How to screen crystals that contain molybdenum for a target effective hole mass

In this example, the question is which of 10 crystals that contain molybdenum has an effective hole mass of 1.7 mₑ, within 0.1 mₑ. We calculate the effective hole mass for one candidate at a time, using r2SCAN in the unnamed code. For the geometry, the structures were taken as relaxed earlier with r2SCAN+rVV10.

Before we start, let's look at the band gap of each candidate, as found in earlier calculations.

```
candidate   structure  band gap (eV)
MoO3           P2_1/m           2.33
Mo4Te3S5           Cm           0.70
WMo3Te6Se2       P3m1           0.37
W3MoSe8         P-6m2           1.06
Mo4TeS7            Cm           0.71
W3MoO8          P-6m2           0.41
ZnMoO4           C2/c           2.97
CoMoTeO6     P2_12_12           1.58
W3MoS8          P-6m2           0.95
Mo4Te5S3           Cm           0.74
```

For crystals that contain molybdenum, earlier results show a common pattern: when the band gap is larger, the effective hole mass is mostly larger as well. Let's use that to pick candidates. Starting with W3MoO8, the calculation yields 0.5 mₑ. That falls short, so the next candidate is W3MoSe8, with a larger band gap of 1.06 eV. Its result is 0.9 mₑ. A straight line through the last two results puts the target at a band gap of about 2.36 eV. Among the crystals left, MoO3 comes nearest (2.33 eV), and it gives 1.7 mₑ. That does it: MoO3 gives 1.7 mₑ, within range of 1.7 mₑ, after three runs.